Among 12 films that contain titanium, I searched for one with a minimum direct gap of 3.252 eV, within 0.100 eV. The calculations used PBE in GPAW, one candidate per run.

Here is the mean nearest-neighbour distance of each candidate, taken from earlier calculations.

| candidate | crystal structure | film | mean nearest-neighbour distance (Å) |
|---|---|---|---|
| TiC(110) | zinc blende | 6.7 Å | 1.9816 |
| ZrTiO4(100) | I-4m2 | 7.8 Å | 1.9174 |
| LaTiTaO6(11-20) | P312 | 10.5 Å | 1.9670 |
| LaTi2TaO8(100) | I-4m2 | 7.1 Å | 1.8781 |
| TiSi3C4(11-20) | P3m1 | 7.8 Å | 1.8617 |
| ZrTiPb2O6(010) | Amm2 | 8.0 Å | 2.0218 |
| K2TiF6(10-10) | P-3m1 | 15.1 Å | 2.0999 |
| Ti2SiTe6(010) | C2/m | 7.3 Å | 2.5818 |
| ZrTiS4(010) | P2_1/m | 7.5 Å | 2.3362 |
| TiSnS4(110) | Imma | 7.6 Å | 2.4019 |
| TiSnAs2Te2(100) | Imm2 | 3.6 Å | 2.5871 |
| TiCu4S4(001) | I-42m | 5.3 Å | 2.2224 |

The choice was guided by earlier results for films that contain titanium. In those, a larger mean nearest-neighbour distance mostly came with a smaller minimum direct gap. The search began with ZrTiS4(010). That gives 1.121 eV. That is too low. So the next candidate has a smaller mean nearest-neighbour distance: LaTiTaO6(11-20), at 1.9670 Å. It gives 2.968 eV. The linear estimate from the last two results points to a mean nearest-neighbour distance near 1.9102 Å. The closest remaining candidate is ZrTiO4(100), with 1.9174 Å. Its result is 3.223 eV. This is the one. The search among the crystals stops here.